Which of the point defects in crystals that contain arsenic has the wanted maximum gap near the Fermi level

The question was which of 12 point defects in crystals that contain arsenic had a maximum gap near the Fermi level of 1.78 eV, within 0.06 eV. We calculated the maximum gap near the Fermi level one candidate at a time, with r2SCAN in VASP. Earlier work had computed the distance to the site's neighbours for all candidates. The values follow.

```
candidate,crystal structure,defect,mean distance to neighbours (Å)
AlGaAsP,R3m,"In-doped, cell of 28 atoms",2.5628
BaAgAs,P6_3/mmc,"Se-doped, cell of 24 atoms",2.8259
In2AsP,Pmn2_1,"Sb-doped, cell of 32 atoms",2.7742
AlCdAsSe,R3m,"Hg-doped, cell of 28 atoms",2.6685
ScAsO4,I4_1/amd,25% Si,1.6287
Al5As3P2,R3m,"Si-doped, cell of 30 atoms",2.3647
InAs,zinc blende,"Ca-doped, cell of 32 atoms",2.8168
Al4GaInAs6,C222,"S-doped, cell of 24 atoms",2.4647
Al5GaAs2P4,Cm,8.33% C,2.0088
GaInAsP,I2_12_12_1,25% Cd,2.5894
AlGa2Sb2As,Imm2,"Te-doped, cell of 30 atoms",2.7355
Al4Ga2As3P3,Pm,"S-doped, cell of 24 atoms",2.4518
```

For point defects in crystals that contain arsenic, earlier data linked distance to the site's neighbours and maximum gap near the Fermi level. A larger distance to the site's neighbours mostly came with a smaller maximum gap near the Fermi level. That guided which candidate we tried.

The search began with ScAsO4 with 25% Si, which gave 4.28 eV.

The result was above the target. We chose S-doped Al4Ga2As3P3, whose distance to the site's neighbours was larger at 2.4518 Å. It gave 1.62 eV.

Fitting a straight line to the last two results gave a distance to the site's neighbours of about 2.4023 Å. The next run was on Si-doped Al5As3P2, with 2.3647 Å. The value was 1.61 eV.

The result for Si-doped Al5As3P2 moved away from the target. This went against the rule of thumb. So distance to the site's neighbours was not all that counted. The search went on. Since the value is too low, we move to a crystal with a smaller distance to the site's neighbours, namely Al5GaAs2P4 with 8.33% C at 2.0088 Å. Its result is 1.80 eV.

That result lay within the tolerance. This was the crystal looked for, found after four runs.